Finding a crystal with the wanted band gap among sheets that contain bismuth

The goal is a band gap of 0.4 eV, within 0.1 eV, among 8 sheets that contain bismuth. We calculate candidates one by one with rVV10 in the unnamed plane-wave code. Previous calculations supply the mean nearest-neighbour distance for all candidates. We list them here.

| candidate | form | mean nearest-neighbour distance (Å) |
|---|---|---|
| Bi3Sb5Se6S6 | single layer | 2.6796 |
| Al2Bi2As3Br3 | single layer | 2.5342 |
| SiBiTe3 | 3 layers | 2.6486 |
| Bi4Se3S3 | 2 layers | 2.7667 |
| InGeBiTe4 | single layer | 3.0236 |
| GeBi2Te3Se | turned 180°, Se over a deeper Te | 3.0181 |
| In2Bi2As3Br3 | single layer | 2.7650 |
| Ga2Bi2As3Br3 | single layer | 2.5862 |

Among sheets that contain bismuth, a larger mean nearest-neighbour distance mostly goes with a smaller band gap, according to earlier results. This guides which candidate we try.

First comes Bi4Se3S3, with a result of 1.0 eV. This is too high, so we move to a crystal with a larger mean nearest-neighbour distance: InGeBiTe4, with 3.0236 Å. It gives 0.4 eV. This is the crystal we look for, and no further candidates are needed.